Among 9 crystals with the zinc-blende structure, a crystal is sought whose minimum direct gap lies within 0.100 eV of 0.652 eV. The minimum direct gap is obtained candidate by candidate from LDA calculations in PySCF. Structural relaxation had been carried out in advance with PBEsol, and the resulting geometries were used as given.

The known values of mean atomic mass for the candidates are collected in the table below.

```
candidate,mean atomic mass (u)
BAs,42.9
GaP,50.3
InP,72.9
AlSb,74.4
CdTe,120.0
AlN,20.5
ZnO,40.7
AlAs,51.0
AlP,29.0
```

Among crystals with the zinc-blende structure, earlier results indicate that a higher mean atomic mass mostly goes with a smaller minimum direct gap. The selection of candidates is guided accordingly.

1. The search started from AlP, for which the calculated minimum direct gap is 3.059 eV.
2. Since the value exceeds the target, the next candidate was chosen with a higher mean atomic mass. This is AlSb, at 74.4 u, and the result was 1.556 eV.
3. The last result is too high, so a crystal with a higher mean atomic mass was taken next: CdTe, with a mean atomic mass of 120.0 u. It gave 0.614 eV.

As this agrees with the target of 0.652 eV, the crystal in question is the one sought, found after three runs.